The question is at which number of layers the work function of TaTe2 (P6_3/mmc) reaches 4.997 eV, within 0.008 eV. We answer it with PBE calculations in VASP. Before these calculations, the structures had been relaxed with PBE+D3(BJ). Only 1, 2, 3 and 5 layers are possible settings for a run here.

The first calculation is at 5 layers, and it gives 5.022 eV. The first run used an end of the available range and gave a value above the target. Only settings on one side remain, so 3 layers is run next. It gives 4.997 eV. This is close enough to 4.997 eV, within the tolerance. The search ends after two runs.